The aim is to find the biaxial strain in the (10-10) plane for which AlSb (wurtzite) has a mean nearest-neighbour distance of 2.665 Å, to within 0.002 Å. Calculations with PBEsol, carried out in GPAW 26.7.0, serve this purpose. Results can be obtained at -2, -1, 0, +1 and +2 %, and at no other settings.

The starting point is 0 %, which gives 2.661 Å.
It is known that stretching a crystal usually moves its atoms apart. As the value at this stage is too low, the search proceeds to +2 %, which gives 2.669 Å.
A straight line fitted to the last two values meets the target at approximately +1.0 %. The run at +1 %, the setting closest to this estimate, returns 2.665 Å.
The target is thereby reached within the tolerance, and the search closes after three runs.